Which of 9 crystals of space group Cm has a minimum direct gap of 2.646 eV, within 0.080 eV? Each candidate is calculated in turn. The calculations use PBE0@PBE in GPAW. Before these calculations, the structures had been relaxed with PBEsol.

Known values of the mean atomic mass for the candidates are these.

\begin{tabular}{lr}
\hline
candidate & mean atomic mass (u) \\
\hline
MgZn2O3 & 33.84 \\
Cs6ZnSnTe6 & 124.80 \\
Zn10TeSe8S & 72.26 \\
AlGaInP3 & 50.74 \\
Al2GaInO6 & 33.45 \\
Al4As3P & 45.46 \\
AlIn3N4 & 53.43 \\
Al3In2BN6 & 33.79 \\
Al3Ga2InSb6 & 88.81 \\
\hline
\end{tabular}

Among crystals of space group Cm, a higher mean atomic mass mostly goes with a smaller minimum direct gap. Earlier results show this. The choice of candidate follows from it.

First candidate: Al3Ga2InSb6. The calculation gives 1.869 eV. The value falls short. A lower mean atomic mass should help. Zn10TeSe8S has 72.26 u and gives 2.673 eV. This is the crystal sought. The search is complete.